# Finding the share of S replaced by Se that gives K2S (antifluorite) its desired longitudinal speed of sound

At which share of S replaced by Se does the longitudinal speed of sound of K2S (antifluorite) reach 3.846 km/s, within 0.040 km/s? Calculations with PBEsol in VASP are used to answer this question. Within this study, a crystal can be computed at 0, 25, 50, 75 and 100 % only.

Starting at 25 % gives a value of 4.031 km/s. Too high, then, though one run cannot tell which way to adjust. A second run at 50 % produces 3.833 km/s. That is close enough to the target of 3.846 km/s, so the search stops after two runs. For exactly 3.846 km/s, interpolation between the runs gives a setting of about 48.4 %.